The target is an electron affinity of 4.63 eV for As2Te3 (single layer), within 0.03 eV, and the setting to be found is the biaxial strain in its plane. All runs use HSE06@PBE in GPAW 26.7.0. The crystal structures had been relaxed with r2SCAN before these calculations were run. Calculations can be run only at the following settings: 0, +1.2, +2.4 and +4.8 %.

The first run, at 0 %, gives 4.04 eV. The starting setting sat at the edge of what is available, and the value it produced is too low. That leaves only settings on one side. Running +2.4 % next gives 4.36 eV. From the last two runs, a linear estimate places the target near +4.4 %. The run at +4.8 %, the nearest available setting, gives 4.64 eV. This meets the tolerance, and no further runs are needed.